To find which of 12 crystals of four elements reaches a degree of spin polarisation near the Fermi level of 93 % within 4 %, the candidates are calculated in turn with PW91 in GPAW. The calculations start from structures that were relaxed earlier with PBEsol.

The candidates are listed below together with their mean atomic mass, which does not need to be calculated.

```
candidate            mean atomic mass (u)
Hf3Co3SiGe2 (P-62m)                 98.40
VAlSe2O2 (Cmmm)                     44.64
RuSnPb2O6 (I4/m)                    73.02
NbMn2FeO6 (R3)                      35.46
CrFeIr4Ge2 (R-3m)                  127.75
MnZnCd2O4 (P3m1)                    51.14
Ba2FeWO6 (Fm-3m)                    61.03
ZrRuPb2O6 (I4/m)                    70.27
Co4Ir2WMo (Amm2)                   112.50
Mn6GeSnC2 (P4/mmm)                  54.50
MnMoB2O6 (R-3)                      26.85
MnFePd3Pt3 (Amm2)                  126.91
```

In earlier results for crystals of four elements, the degree of spin polarisation near the Fermi level mostly falls as the mean atomic mass rises, so that a higher mean atomic mass goes with a lower degree of spin polarisation near the Fermi level. The candidates are chosen accordingly.

The search begins with Ba2FeWO6, which gives 100 %. To bring the value down, the next candidate should have a higher mean atomic mass. The choice is ZrRuPb2O6, at 70.27 u, which gives 93 %. This value matches 93 % within the tolerance, so this crystal is the one that was looked for.